Among 13 crystals that contain titanium, we look for a maximum zone-centre phonon frequency without LO shift of 431.8 cm⁻¹, within 20.0 cm⁻¹. Calculations with PBEsol in the unnamed plane-wave code handle one candidate at a time. The volume per atom of every candidate is known from previous calculations. Here they are.

```
candidate   structure  volume per atom (Å³)
Ca2ZrTiO6        I4/m                 12.00
KLaTi2O6        I-42m                 11.70
ZrHfTi2N4       I-4m2                 10.55
TiW2CN2         P-6m2                  9.92
Ti2NbMoSi4       Pmm2                 14.86
TiRuGe         P4/nmm                 15.74
TiW              Cmmm                 15.64
HfTiPb2O6       Fm-3m                 12.95
TiTaMo4          Cmmm                 15.66
ZrTiPb2O6      P4/mcc                 13.00
Ti3In3Ir2       P-62m                 17.30
TiCr3O6            R3                  9.52
Ti2V             Cmcm                 15.36
```

Among crystals that contain titanium, a larger volume per atom usually goes with a lower maximum zone-centre phonon frequency without LO shift. The search uses this as a guide.

The first candidate is KLaTi2O6. Its maximum zone-centre phonon frequency without LO shift comes out at 801.2 cm⁻¹. This is above the target. A candidate with a larger volume per atom should help, and TiW has one, at 15.64 Å³. Its result is 239.8 cm⁻¹. A straight line through the last two results puts the target at a volume per atom of about 14.29 Å³. Of the candidates left, Ti2NbMoSi4 comes nearest, at 14.86 Å³. It gives 426.4 cm⁻¹. With 426.4 cm⁻¹, Ti2NbMoSi4 is the crystal we were looking for. It took three runs to find it.